We look for the pressure that brings the lattice parameter a of ZnCdTe2 (P3m1) to 4.326 Å, with a tolerance of 0.008 Å. Each run uses PBEsol in VASP. For this task, you pick your runs from 0, 1.5, 3 and 6 GPa and from nothing else.

A first calculation at 0 GPa gives 4.422 Å.

The current value is too high. From physics we know that pressure usually shortens the lattice parameters, so 3 GPa is the sensible next choice. It yields 4.328 Å. With this result the search is complete.